Which of the single layers has the wanted work function

The question is which of 13 single layers has a work function of 4.126 eV, within 0.060 eV. The work function is calculated with PBEsol in SIESTA 5.4.2, one candidate at a time.

Earlier calculations already give the mean nearest-neighbour distance of every candidate. They are listed below.

```
candidate      mean nearest-neighbour distance (Å)
ReMoSe4                                       2.52
NbWTe4                                        2.75
ZrTi2SnSe8                                    2.60
HfSnTe2SeS                                    2.69
WTe2                                          2.74
HfMoS4                                        2.44
MoSnS4                                        2.45
Ta3SeS5                                       2.48
Hf2Sn2Te4SeS3                                 2.66
CrTe2                                         2.69
Nb2PdS6                                       2.40
CoBrCl                                        2.43
AlSb                                          2.80
```

Among single layers, a larger mean nearest-neighbour distance has mostly gone with a smaller work function in earlier results. That guided the choice here.

1. I started with Ta3SeS5. Its work function comes out as 5.845 eV.
2. The value is too high, so a larger mean nearest-neighbour distance is needed. AlSb, at 2.80 Å, gives 4.144 eV.

This is the crystal I was looking for, so the search ends here.